I wanted to find which of 10 crystals that contain tin has a minimum direct gap of 2.4 eV, within 0.2 eV, calculating the minimum direct gap for one candidate at a time with HSE06+D3 in VASP.

From earlier calculations I already have the volume per atom for every candidate, as shown in the following table.

| candidate | volume per atom (Å³) |
|---|---|
| Zr2Sn2SeS7 (P3m1) | 23.724 |
| SnH9C3Br (P2_1/m) | 12.796 |
| Cu2SnCl6 (R-3) | 24.124 |
| FeSn2C6N6 (P-3) | 16.594 |
| Sn4TeS7 (P3m1) | 24.872 |
| SnS2 (CdI2 type) | 23.359 |
| SnS2 (P6_3mc) | 23.376 |
| SnSe2 (CdI2 type) | 26.668 |
| AlSnPS (P3m1) | 24.748 |
| SnH9C3Cl (P2_1/m) | 12.103 |

I guide the choice by a trend seen in earlier results for crystals that contain tin: those with a larger volume per atom mostly have a smaller minimum direct gap. My first calculation was for Sn4TeS7. It gave 1.6 eV. Since the value falls short of the target, I took SnS2 (CdI2 type), whose volume per atom is smaller at 23.359 Å³. The result was 2.8 eV. From a straight line through the last two results, the target lies at a volume per atom of about 23.863 Å³. The run for Zr2Sn2SeS7, the nearest remaining candidate at 23.724 Å³, gave 2.0 eV. To bring the value up, I picked SnS2 (P6_3mc), with a smaller volume per atom (23.376 Å³), and got 2.5 eV. With this result inside the tolerance, I have found the crystal, after four runs.